## Search over biaxial strain in the (001) plane for a given density of Na3BiO4 (Cmmm)

The question is which biaxial strain in the (001) plane brings the density of Na3BiO4 (Cmmm) to 5.57 g/cm³, with a tolerance of 0.01 g/cm³. It is answered with PBEsol calculations in VASP 6.6.1. Results can be obtained for -2.4, -1.6, -0.8 and 0 %, and for no setting in between or beyond.

The initial run is at 0 %. It gives 5.43 g/cm³.

The last result is too low. Given that stretching a crystal usually lowers its density, the search moves to -1.6 %. This setting yields 5.58 g/cm³. The result lies close enough to the target of 5.57 g/cm³, so no further run is needed.